Which of 11 crystals of space group I4mm has a density of 4.1 g/cm³, within 0.1 g/cm³? The density is calculated with PBE in ABINIT 10.8.3, one candidate at a time. Known values of the mean atomic mass are given for all candidates in the following table.

```json
[
  {"candidate": "Cs5Sr2Bi2Sb", "mean atomic mass (u)": 137.95},
  {"candidate": "Rb2SnI4BrCl", "mean atomic mass (u)": 101.40},
  {"candidate": "BaSr3I4F4", "mean atomic mass (u)": 81.98},
  {"candidate": "BaSrTi2O6", "mean atomic mass (u)": 41.67},
  {"candidate": "K2SnI4BrCl", "mean atomic mass (u)": 91.10},
  {"candidate": "CaTi2PbO6", "mean atomic mass (u)": 43.90},
  {"candidate": "Cs2SnI4BrCl", "mean atomic mass (u)": 111.94},
  {"candidate": "KLi2AuO2", "mean atomic mass (u)": 46.99},
  {"candidate": "TaVO5", "mean atomic mass (u)": 44.56},
  {"candidate": "Cs5Sr2BiSb2", "mean atomic mass (u)": 129.23},
  {"candidate": "Ba3SrI4F4", "mean atomic mass (u)": 90.27}
]
```

For crystals of space group I4mm, a lower density has mostly been found together with a higher mean atomic mass in earlier results, and candidates are chosen on this basis.

For KLi2AuO2, the first candidate, a density of 5.2 g/cm³ is calculated. Too high a value calls for a higher mean atomic mass, and Cs2SnI4BrCl, with 111.94 u, is calculated next, yielding 4.1 g/cm³. The target, 4.1 g/cm³, is met by this crystal, which is therefore the one sought.